Required pressure for a target lattice parameter a in FeNiP2Br2 (Pm)

For FeNiP2Br2 (Pm), which pressure gives a lattice parameter a of 5.091 Å within 0.010 Å? Calculations with PBEsol in VASP answer this. The calculations cover 0, 3, 6 and 9 GPa. No other settings are available.

At 9 GPa, the first calculation gives 5.024 Å. It is known that pressure usually shortens the lattice parameters. The value is too low, so 3 GPa is the next setting. It gives 5.162 Å. A straight line through the last two runs reaches the target at about 6.1 GPa. The nearest available setting is 6 GPa. It gives 5.085 Å. The target was 5.091 Å. This result is within the tolerance, so the search stops.